Problem: at which biaxial strain in the (001) plane does the minimum direct gap of AlInAs2 (P-4m2) reach 2.00 eV, within 0.01 eV? I answer this with PBE0@PBE calculations in GPAW 26.7.0. All structures were first relaxed with PBEsol, and I used them as they were. I can only carry out calculations at 0, +0.75, +1.5 and +2.25 % and at no other setting.

I start at 0 %, which gives 2.06 eV. Starting from the extreme setting gave a value that is too high, so I move inward to +0.75 %. The result is 2.03 eV. A straight line through the last two runs reaches the target at about +1.50 %. The nearest available setting is +1.5 %, which gives 2.00 eV. This is within the tolerance, so the search ends here after three runs.

For reference, here are all the runs described above, in the order they were carried out.

| strain (%) | minimum direct gap (eV) |
|---|---|
| 0 | 2.06 |
| 0.75 | 2.03 |
| 1.5 | 2.00 |